For ZrPtSi (Pnma), we search for the thickness of a film with (001) faces that brings the surface energy to 2.813 J/m². A result within 0.002 J/m² counts as a match. The method is MACE-MPA-0+D3(BJ), and the program is MACE. Only the following settings are possible for the runs: 3.8, 7.5, 11.3 and 15.1 Å.

At 7.5 Å, the first run gives 2.798 J/m². This is below the target. We cannot yet tell which way to move. A second run at 15.1 Å gives 2.813 J/m². This result is within the tolerance. The search took two runs in total.